The goal here is to find the pressure at which NaAlBrN (R3m) has a density of 2.812 g/cm³, within 0.020 g/cm³. We answer this with PBEsol, using SIESTA 5.4.2. The set of allowed settings is limited to 0, 1, 2 and 3 GPa.

As a starting point, we take 0 GPa. The result is 2.579 g/cm³. We know that pressure raises the density. With the current value too low, this points to 1 GPa as the next setting, which gives 2.704 g/cm³.

From the last two runs, a linear estimate gives about 1.9 GPa. The run at 2 GPa, the nearest setting available, yields 2.802 g/cm³. With this result close enough to 2.812 g/cm³, the search ends after three runs.

The following table shows each of the runs described above, in chronological order.

| pressure (GPa) | density (g/cm³) |
|---|---|
| 0 | 2.579 |
| 1 | 2.704 |
| 2 | 2.802 |